The aim here is to find the biaxial strain in the (110) plane at which BaZrO3 (cubic perovskite) attains a maximum zone-centre phonon frequency without LO shift of 468.62 cm⁻¹, to within 0.60 cm⁻¹. The answer comes from calculations with PBE, run in VASP 6.6.1. Within this study, a crystal can be computed at 0, +0.8, +1.6 and +2.4 % only.

A first calculation at 0 % yields 476.38 cm⁻¹. With the extreme setting of the first run giving too high a result, every remaining candidate lay on a single side of it. Of these, +1.6 % was tried next, and the calculation returned 468.77 cm⁻¹. The result falls within the tolerance, which concludes the search.